The aim is to find the biaxial strain in the (0001) plane at which SnC (P6_3mc) has a band gap of 0.600 eV, to within 0.020 eV. Calculations were carried out with PBE in the unnamed plane-wave code. The setting may take the values 0, +1.2, +2.4 and +3.6 % and no others.

The search begins at 0 %, where the result is 0.711 eV. With the first run at the outermost setting and its value too high, only settings on the opposite side are left to consider. The next run, at +2.4 %, gives 0.426 eV. A linear estimate from the last two results places the target near +0.9 %, so the next run is made at +1.2 %, yielding 0.594 eV. The result is within the tolerance, so no further runs are needed. The search required three runs in total.

The table below lists each run described above, in the sequence in which it was performed.

\begin{tabular}{lr}
\hline
strain (\%) & band gap (eV) \\
\hline
0 & 0.711 \\
2.4 & 0.426 \\
1.2 & 0.594 \\
\hline
\end{tabular}